We want a minimum direct gap of 1.179 eV for Mg2Zn3CdO6 (Pmmm), within 0.009 eV. The setting to change is the biaxial strain in the (001) plane. All runs are PBEsol calculations in VASP. The available settings are -1.6, -0.8, 0, +0.8 and +1.6 %. Runs at any other setting are not possible.

We start at 0 %. The result is 1.246 eV. The value is too high. We do not yet know the direction, so a second run is made at +1.6 %. The result is 1.162 eV.

The target lies between the results at 0 % and +1.6 %. So we try +0.8 %, which lies between them. It gives 1.205 eV. No setting meets the target. The target of 1.179 eV lies between the results for +0.8 % and +1.6 %, which are neighbours. Neither result is within the tolerance. The closest is +1.6 %, with 1.162 eV. A straight line between the two results reaches 1.179 eV at about +1.28 %.